The task here is to find, among 10 crystals of space group Pmmm that contain silicon, a crystal whose mean nearest-neighbour distance is 2.35 Å within 0.03 Å. Each candidate is calculated in turn with PET-OMat-S in UPET. As a guide, the following table lists the known mean atomic mass of each candidate.

| candidate | mean atomic mass (u) |
|---|---|
| Si2GeSnO8 | 31.3 |
| Ti3NbSi2Ge2 | 54.7 |
| TiVSiGe | 49.9 |
| HfTi2TaSi4 | 70.9 |
| Co2PdRuSi8 | 45.8 |
| TaNbV2Si4 | 61.0 |
| SiSn3O8 | 42.7 |
| HfTi2V2Si3 | 57.5 |
| ZrTaSi2 | 82.1 |
| Ti2TaPtSi4 | 73.0 |

For crystals of space group Pmmm that contain silicon, earlier results indicate that the mean nearest-neighbour distance is mostly larger where the mean atomic mass is higher. The choice of candidates follows this trend.

We begin with Ti2TaPtSi4, whose mean nearest-neighbour distance comes out at 2.54 Å.

To bring the value down, the next candidate is TaNbV2Si4, with a lower mean atomic mass, namely 61.0 u. Its result is 2.55 Å.

With TaNbV2Si4 the value moves away from the target, which shows that the mean atomic mass is not the only factor. We carry on with the search. Since the value is too high, we choose TiVSiGe, which has a lower mean atomic mass of 49.9 u. The calculation yields 2.54 Å.

The result lies above the target, and we therefore turn to a crystal with a lower mean atomic mass: SiSn3O8, whose mean atomic mass is 42.7 u. It gives 1.97 Å.

A straight line through the last two results puts the target at a mean atomic mass of about 47.5 u. Of the candidates left, Co2PdRuSi8 comes nearest, at 45.8 u, and it gives 2.34 Å.

Since the result falls within the tolerance, the search ends with this crystal.